## Identifying a crystal among point defects in crystals that contain sulfur with a required substitution energy

Which of 10 point defects in crystals that contain sulfur has a substitution energy of 1.105 eV, within 0.100 eV? The substitution energy is calculated for one candidate at a time with r2SCAN+rVV10 in VASP 6.6.1. For each candidate, the change in volume per atom has already been calculated. These values are as follows.

\begin{tabular}{lrrr}
\hline
candidate & crystal structure & defect & change in volume (\%) \\
\hline
Mo2TeSeS2 & P3m1 & N-doped, cell of 36 atoms & -1.09 \\
Mo2Te3S & P3m1 & Bi-doped, cell of 24 atoms & 0.24 \\
GeSb2Te3S & R3m & Ga-doped, cell of 28 atoms & -0.85 \\
Pt4Se7S & Pm & In-doped, cell of 24 atoms & 0.67 \\
Nb2WMoS8 & Pmm2 & In-doped, cell of 24 atoms & 2.83 \\
WSeS & P-6m2 & Sb-doped, cell of 24 atoms & 2.16 \\
Ga2SeS & P-6m2 & Cl-doped, cell of 32 atoms & 0.50 \\
NbWTe2S2 & P-6m2 & In-doped, cell of 24 atoms & 4.75 \\
TaWSe2S2 & P3m1 & Br-doped, cell of 24 atoms & -1.29 \\
GeSnTeS & R3m & Bi-doped, cell of 28 atoms & 2.11 \\
\hline
\end{tabular}

For point defects in crystals that contain sulfur, previous results indicate that the substitution energy is mostly higher where the change in volume per atom is larger. The choice of candidates is guided accordingly. The first candidate is Sb-doped WSeS, with a substitution energy of 2.745 eV. Being too high, the last result points to a smaller change in volume per atom. Bi-doped Mo2Te3S, with 0.24 %, is calculated next and gives 0.998 eV. A linear estimate places the target at a change in volume per atom of about 0.36 %. The closest remaining choice, Cl-doped Ga2SeS with 0.50 %, returns 1.054 eV. This candidate satisfies the target within the tolerance, which completes the search after three runs.